In this example, runs with PBEsol in VASP 6.6.1 are made at different settings of share of Zr replaced by Ti until the Debye temperature of ZrH2 (I4/mmm) lies within 3.0 K of 386.9 K. For this question, the available settings are 0, 25, 75 and 100 % only.

The first run, at 75 %, gives 418.6 K. The value is above the target. Since a single point gives no direction, a second run follows at 25 %. It gives 387.9 K. This meets the target of 386.9 K within the tolerance. The search is complete.